### Dependence of the lattice parameter a of GaAgHg2Se4 (I-42m) on the share of Se replaced by S

To determine the share of Se replaced by S at which GaAgHg2Se4 (I-42m) attains a lattice parameter a of 5.75 Å, within 0.01 Å, a series of PBEsol calculations was carried out in VASP. Calculations are available only at 0, 25, 50, 75 and 100 %, so the search is confined to these settings.

Starting at 50 %, the calculation gives 5.88 Å.
The result lies above the target. To find out which way to go, a further run at 100 % was performed, which gives 5.76 Å.
This lies within the tolerance, and the search ended there.